## Selection among crystals of four elements by minimum direct gap

Among 12 crystals of four elements, we seek one with a minimum direct gap of 3.457 eV within 0.100 eV. The minimum direct gap is calculated for one candidate at a time with r2SCAN in VASP. The volume per atom of each candidate, known from earlier calculations, is listed below.

```
candidate,volume per atom (Å³)
La2YAl3O9 (Cmmm),10.5
ZnHgSeS (Pmm2),24.2
NaLaHf2O6 (Imm2),13.1
HfSi2GeO8 (Pm),9.3
Zn3HgTe2Se2 (Pmm2),27.2
Y2In3BN6 (Cm),14.6
ScAlIn2N4 (R3m),11.3
La2Y2Sc2O9 (P3m1),13.7
Zn3Cd2Se2S3 (R3m),23.1
Al3Ga3Sb4As2 (Cm),26.9
ZrHf2SnSe8 (I-42m),24.2
MgZnCd2O4 (Pm),14.0
```

Among crystals of four elements, previous calculations indicate that a larger volume per atom generally accompanies a smaller minimum direct gap, and the selection is made accordingly.

1. The search starts with La2YAl3O9, which gives 4.039 eV.
2. The result being too high, the search proceeds to NaLaHf2O6, whose volume per atom of 13.1 Å³ is larger. It returns 4.728 eV.
3. Contrary to the rule of thumb, NaLaHf2O6 moved the result away from the target. Evidently the volume per atom does not account for everything, and the search goes on. With the result too high, Zn3Cd2Se2S3 is selected for its larger volume per atom (23.1 Å³). Its calculated value is 1.745 eV.
4. This result is too low, so a crystal with a smaller volume per atom is chosen next: Y2In3BN6, with a volume per atom of 14.6 Å³. It gives 1.099 eV.
5. For Y2In3BN6, the value departed from the target against expectation, so the volume per atom alone does not determine the outcome. The search proceeds nonetheless. With the result too low, La2Y2Sc2O9 is selected for its smaller volume per atom (13.7 Å³). Its calculated value is 3.480 eV.

With this result, the desired crystal has been found after five runs in total.